Finding the strain along [11-20] under uniaxial stress that gives W4Se7S (P3m1) a target volume per atom

Problem: find the strain along [11-20] under uniaxial stress for which the volume per atom of W4Se7S (P3m1) is 20.17 Å³, within 0.02 Å³. Method: calculations with MACE-MPA-0+D3(BJ), carried out in MACE 0.3.16. Keep in mind that the crystal can be computed at -3, -2, -1 and 0 % only.

Starting at 0 %, we obtain 20.30 Å³.
The value so far is too high. Since stretching a crystal usually gives it more volume, the next setting to try is −1 %, which gives 20.16 Å³.
This is within the tolerance of the target, so the search ends here.